Which of 15 films that contain phosphorus has an electron affinity of 3.87 eV, within 0.05 eV? To answer this, we calculate the electron affinity with PBE+D3(BJ) in VASP, one candidate at a time. Before these calculations, the structures had been relaxed with another method, PBEsol. We begin with what is already known. Earlier calculations provide the band gap for every candidate, and these values are collected here.

```
candidate,crystal structure,film,band gap (eV)
Na3PS4(001),I-43m,10.4 Å,2.508
InP(110),zinc blende,12.5 Å,1.143
Cd2PCl(11-20),P3m1,8.6 Å,0.941
GaP(11-20),wurtzite,9.6 Å,1.574
AgAsPI(110),Pmm2,5.5 Å,0.369
In2PN(100),–,"8 Å, P at the surface",0.872
Ga3InP4(010),Cm,3.9 Å,1.816
Ga2In3As2P3(11-20),R3m,8.2 Å,1.199
Al4PN3(11-20),P3m1,8.2 Å,1.004
AlIn2Sb2P(010),Cm,6.6 Å,0.315
AlInAsP(11-20),P3m1,8.2 Å,1.665
NaZnP(100),P4/nmm,10.0 Å,0.615
K2Be2AsP(11-20),P-6m2,7.6 Å,1.564
AlP(10-10),wurtzite,13.4 Å,1.737
Ga5As3P2(11-20),R3m,7.9 Å,1.047
```

The choice is guided by earlier results for films that contain phosphorus. In these, a larger band gap mostly comes with a smaller electron affinity.

The search starts with AlInAsP(11-20), which gives 3.79 eV. That is too low, so the next candidate should have a smaller band gap: GaP(11-20), at 1.574 eV. It gives 3.87 eV. That is close enough to 3.87 eV, and the search ends with this crystal.